# Search over biaxial strain in the (001) plane for the density of TiRh2W (P4/mmm)

Looking for the biaxial strain in the (001) plane that gives TiRh2W (P4/mmm) a density of 12.079 g/cm³ (within 0.004 g/cm³). Using CHGNet 0.3.0 in the chgnet package. The available settings are -0.8, 0, +0.8 and +1.6 %. Nothing in between can be run.

At -0.8 % the value is 12.109 g/cm³. So far the value is too high. We know that stretching a crystal usually lowers its density. That points to +0.8 %, which gives 12.060 g/cm³. By a straight line through the last two points, the target lies at about +0.18 %. The run at 0 %, the closest setting available, gives 12.081 g/cm³. Close enough to 12.079 g/cm³. Search done after three runs.